Locating the pressure at which ScGe2SbTe5 (P3m1) reaches a target lattice parameter c

Search over pressure for ScGe2SbTe5 (P3m1). Goal: lattice parameter c 16.966 Å ± 0.010 Å. Each run uses rev-vdW-DF2 in Quantum ESPRESSO 7.5. The available settings are limited to 0, 0.5, 1 and 2 GPa.

At 0 GPa the result is 17.047 Å.

The value is too high. Since pressure usually shortens the lattice parameters, the next setting is 1 GPa, which gives 16.911 Å.

By a linear estimate the target lies at about 0.60 GPa. The next run is at the nearest available setting, 0.5 GPa: 16.973 Å.

The result lies within tolerance. Total: three runs.